A search over biaxial strain in the (0001) plane for a target volume per atom in Zn4CdSe3S2 (R3m)

At which biaxial strain in the (0001) plane does Zn4CdSe3S2 (R3m) reach a volume per atom of 22.97 Å³, within 0.08 Å³? We determine this by PET-OMat-S calculations with UPET 0.3.1. For this question, only the settings -2.4, -1.2, 0, +1.2 and +2.4 % are open to us in the runs.

We begin with 0 %, which yields 23.40 Å³.

Known from physics: stretching a crystal usually gives it more volume. With the current value too high, the search moves to -1.2 % and obtains 23.02 Å³. This lies within the tolerance around the target of 22.97 Å³, so the search ends after two runs.